The goal is a minimum direct gap of 5.7 eV, within 0.1 eV, among 8 crystals that contain oxygen. The candidates are calculated one by one with PBEsol+D3(BJ) in GPAW 26.7.0. Before these calculations, all structures were relaxed with r2SCAN. We already have the mean atomic mass for all candidates, and it is listed here.

| candidate | structure | mean atomic mass (u) |
|---|---|---|
| ZnCdSn2O6 | R3 | 51.1 |
| CaCdSi2O6 | C2/c | 30.5 |
| ZnPb2O3 | C2/m | 88.0 |
| RbCdCO3F | P-6m2 | 39.6 |
| CaZn2CdO4 | P3m1 | 43.4 |
| GeSnO4 | C2 | 42.6 |
| ZnGeO3 | R-3c | 37.2 |
| MgBe3O4 | I-42m | 14.4 |

Among crystals that contain oxygen, a higher mean atomic mass has mostly gone together with a smaller minimum direct gap in earlier results. We use this to choose the next candidate.

The search begins with ZnGeO3, at 1.4 eV.

Because the result is too low, we choose MgBe3O4 next, whose mean atomic mass of 14.4 u is lower. Its value is 5.7 eV.

With this result the search is complete, as this crystal is the one we set out to find.